In this exercise, we search 11 crystals of space group C2/c for one with a band gap on the k-point mesh of 1.6 eV, to within 0.1 eV. Each candidate is calculated separately with PBE+U in VASP 6.6.1. Gaps under 0.1 eV are given as zero. For every candidate, the mean atomic mass is known in advance. Here are the values:

| candidate | mean atomic mass (u) |
|---|---|
| CaVSnO5 | 36.2 |
| MnZnSi2O6 | 27.2 |
| SrInFeF7 | 39.1 |
| Eu3Al2As4 | 89.9 |
| MgVCrO4 | 27.3 |
| K4V2O5 | 30.8 |
| K3GdAs2S8 | 48.6 |
| Cs4CrO4 | 72.0 |
| CaV2Al2O7 | 25.7 |
| FeB2O4 | 20.2 |
| MnFe2Ag6O6 | 60.7 |

Earlier results for crystals of space group C2/c show that those with a higher mean atomic mass mostly have a smaller band gap on the k-point mesh. We use this to guide the choice.

First we calculate Eu3Al2As4 and obtain 0.6 eV.

That is too low, so the next candidate should have a lower mean atomic mass: Cs4CrO4, with 72.0 u. It gives 1.6 eV.

That meets the target of 1.6 eV within the tolerance, so this is the crystal we wanted.